Screening crystals of space group I4/mmm for a given density

Problem: which of 12 crystals of space group I4/mmm has a density of 8.176 g/cm³ within 0.300 g/cm³? The density is calculated one candidate at a time with r2SCAN in the unnamed code. Known mean atomic mass of the candidates:

| candidate | mean atomic mass (u) |
|---|---|
| Mg3Zn2O5 | 28.37 |
| InAu3Sb2 | 158.21 |
| CuAu2 | 152.50 |
| LaPt2B2C | 93.78 |
| Ba3Zr2O7 | 58.87 |
| CoNi3Si8 | 38.31 |
| Bi2SeO2 | 105.79 |
| Al2Ni5Pd | 56.73 |
| Ba8Bi4H2O | 130.17 |
| Ta3NbC2N2 | 85.97 |
| CoGe2 | 68.06 |
| Al4CoRu | 44.66 |

The choice is guided by earlier results for crystals of space group I4/mmm, in which a higher mean atomic mass was mostly accompanied by a higher density.

1. Run 1: Ba3Zr2O7, 6.076 g/cm³.
2. Since the value lies below the target, LaPt2B2C is chosen for its higher mean atomic mass of 93.78 u. It yields 11.531 g/cm³.
3. A linear estimate gives about 72.31 u for the mean atomic mass required. Among the candidates not yet calculated, CoGe2 is closest at 68.06 u. Its result is 8.135 g/cm³.

This crystal is the one sought, and the search ends after three runs.